**On the strain along [010] under uniaxial stress required for a prescribed mean nearest-neighbour distance of ZnGeAsP (I2_12_12_1)**

Using GPAW at the PBE level, we search for the strain along [010] under uniaxial stress at which the mean nearest-neighbour distance of ZnGeAsP (I2_12_12_1) equals 2.4115 Å within 0.0006 Å. Runs could be performed exclusively at -2, -1, 0, +1 and +2 %, and no intermediate settings were considered.

An initial calculation at +1 % yields 2.4086 Å.

The value obtained so far is too low. Since stretching a crystal usually moves its atoms apart, the next run used +2 %, which gave 2.4118 Å. This value lies within the tolerance, and the search therefore ends after two runs.